**Tuning the mean nearest-neighbour distance of ScTaSi2O8 (I-4m2) by biaxial strain in the (110) plane**

We looked for the biaxial strain in the (110) plane at which the mean nearest-neighbour distance of ScTaSi2O8 (I-4m2) comes to 1.7171 Å, allowing a tolerance of 0.0005 Å. Each run used PBEsol in GPAW 26.7.0. Bear in mind that we can only look at -0.75, 0, +0.75 and +1.5 %, since those are the settings for which runs can be done here.

The search begins at 0 %, which gives 1.7100 Å. The value so far is too low. Since stretching a crystal usually moves its atoms apart, the next setting to try is +0.75 %, which gives 1.7136 Å.

A straight-line estimate through the last two runs lands at about +1.48 %. Since +1.5 % is the nearest available setting, that was run next, giving 1.7169 Å. This is within the tolerance of the target, so the search stops here after three runs.